At which share of Cd replaced by Zn does CdTe (zinc blende) attain a Poisson's ratio of 0.3008 within 0.0030? I address this question with PET-OMAD-S in UPET 0.3.1. For this question I was limited to 0, 25, 50, 75 and 100 %.

The initial run at 100 % gives a value of 0.2930. I began at an extreme of the setting range and obtained a value below the target. That left settings on one side only, and I continued with 75 %, which yielded 0.3011. This is close enough to 0.3008 to meet the tolerance, and I stopped there.